Here's the question. At what thickness of a film with (111) faces does the density of states near the Fermi level of Rb2WCl6 (Fm-3m) reach 1.22 states/eV per atom, within 0.01 states/eV per atom? We answer it with PBE calculations in CP2K 2026.2. Before these runs, the structures had already been relaxed, using PBEsol. We can't pick any setting we like. We can run at 5.7, 11.4, 17 and 22.7 Å, and only there.

First run: 5.7 Å. Result: 1.31 states/eV per atom. Too high at the extreme setting. So we can drop that end and look only the other way. 17 Å is next. The result is 1.22 states/eV per atom. Close enough to 1.22 states/eV per atom. We can stop.